## A crystal with the wanted density among crystals that contain molybdenum

We go through 11 crystals that contain molybdenum one at a time, computing the density with rev-vdW-DF2 in CP2K 2026.2, until one lands within 0.10 g/cm³ of 8.13 g/cm³.

Each candidate comes with a known mean atomic mass, as follows:

<table>
<tr><th>candidate</th><th>mean atomic mass (u)</th></tr>
<tr><td>WMoSe4 (Pmma)</td><td>99</td></tr>
<tr><td>Ti2Mo3 (C2/m)</td><td>77</td></tr>
<tr><td>WMoSb2I2 (P-6m2)</td><td>130</td></tr>
<tr><td>CoMo2 (fluorite)</td><td>84</td></tr>
<tr><td>MoSeS (P6_3mc)</td><td>69</td></tr>
<tr><td>Nb2Mo2Si7Ge (P4mm)</td><td>54</td></tr>
<tr><td>MoTe2 (P6_3/mmc)</td><td>117</td></tr>
<tr><td>WMoTe3Se (P3m1)</td><td>124</td></tr>
<tr><td>WMo3Te4Se3S (Pm)</td><td>104</td></tr>
<tr><td>AgMo (Pmma)</td><td>102</td></tr>
<tr><td>MoSn2Se3S3 (P3m1)</td><td>74</td></tr>
</table>

The choice follows a trend from earlier results: in crystals that contain molybdenum, the mean atomic mass and density mostly rise together, so a higher mean atomic mass points to a higher density.

Starting candidate WMo3Te4Se3S. Result: 7.27 g/cm³.

Too low. We pick MoTe2 with a higher mean atomic mass of 117 u and obtain 7.33 g/cm³.

We need a higher value and turn to WMoSb2I2, with a higher mean atomic mass of 130 u. It returns 8.36 g/cm³.

From the last two results, a straight line places the target at a mean atomic mass of about 127 u. WMoTe3Se, with 124 u, lies closest and yields 8.14 g/cm³.

This is the crystal we want, and the search ends.